For Cu3SbS4 (I-42m), I searched for the pressure that gives a density of states near the Fermi level of 0.231 states/eV per atom within 0.007 states/eV per atom, using calculations with PBEsol in CP2K 2026.2. The settings available to me were 0, 4, 8 and 12 GPa, and no others.

The first calculation was at 0 GPa, and the result was 0.379 states/eV per atom.

The starting setting was already at the limit of the range, and the value was too high, so only one direction was left to search. The run with 8 GPa gave 0.270 states/eV per atom.

Using the last two runs for a linear estimate, I expected the target at roughly 10.9 GPa. At 12 GPa, the closest setting I had, the result was 0.232 states/eV per atom.

Because this result is within the tolerance of the target, I did not need any further runs.

The runs I made, listed in the same order as I did them, are shown in this table.

```
pressure (GPa)  DOS within 0.2 eV of the Fermi level (states/eV per atom)
0                                                                   0.379
8                                                                   0.270
12                                                                  0.232
```